Picking one of the crystals that contain boron by its minimum direct gap

Which of 12 crystals that contain boron has a minimum direct gap of 0.42 eV, within 0.10 eV? The minimum direct gap is calculated with vdW-DF-cx in SIESTA, one candidate at a time. The crystal structures were relaxed beforehand with rev-vdW-DF2, a different method from the one used for these values. The table below gives the known mean atomic mass of each candidate.

| candidate | mean atomic mass (u) |
|---|---|
| AlBN2 (C2/m) | 16.45 |
| ScBN2 (P3m1) | 20.95 |
| Al3InB2N6 (P3m1) | 25.12 |
| Sc3B5N8 (Pmm2) | 18.81 |
| ScB3N4 (Pm) | 16.68 |
| GaB3As2N2 (Pmm2) | 35.00 |
| Al3B5N8 (Pmm2) | 15.44 |
| B8PN7 (Fmm2) | 13.47 |
| AlB3N4 (Pm) | 14.43 |
| AlBN2 (P3m1) | 16.45 |
| GaB3P2N2 (Pmm2) | 24.01 |
| B8SbN7 (Fmm2) | 19.14 |

For crystals that contain boron, earlier results suggest that mean atomic mass and minimum direct gap move in opposite directions: a higher mean atomic mass usually means a smaller minimum direct gap. This is how the candidates are chosen. We start with Al3InB2N6. Its minimum direct gap comes out as 1.09 eV. Above the target. Next is GaB3As2N2, with a mean atomic mass of 35.00 u, which is higher. The calculation gives 0.47 eV. The result is within the tolerance. This is the crystal we were searching for.